Finding the biaxial strain in the (10-10) plane at which ZnSiN2 (R3m) reaches a set volume per atom

I want the biaxial strain in the (10-10) plane that brings the volume per atom of ZnSiN2 (R3m) to 10.19 Å³, within 0.04 Å³, and I find it through r2SCAN+rVV10 calculations in the unnamed code. In this workflow I am limited to the settings -3, -1.5, 0, +1.5 and +3 %.

At 0 %, the first calculation yields 10.39 Å³. At this point the result was too high. It is known that stretching a crystal usually gives it more volume, so the next run used -3 % and gave 9.99 Å³.

From the last two runs, a linear estimate gives roughly -1.5 %. I use -1.5 %, as close as the settings allow, and get 10.18 Å³. This result is close enough to the target of 10.19 Å³, and I end the search after three runs.